# The mean nearest-neighbour distance of SiC (R3m) as a function of strain along [0001] under uniaxial stress: locating the target

For SiC (R3m), we are looking for the strain along [0001] under uniaxial stress that gives a mean nearest-neighbour distance of 1.8865 Å within 0.0005 Å. Each run is a PET-MAD-S 1.6+D3(BJ) calculation in UPET. For now, the set of settings we can run is limited to 0, +1.5, +3 and +4.5 %.

First up is the run at 0 %, which gives 1.8797 Å. Our current value is too low, and stretching a crystal usually moves its atoms apart. That tells us which side to search, so the next setting was +1.5 %, giving 1.8832 Å. The linear estimate from the two most recent runs is about +2.9 %, so we went to the nearest available setting, +3 %. That gives 1.8865 Å. With that inside the tolerance, we can stop. The search used three runs altogether.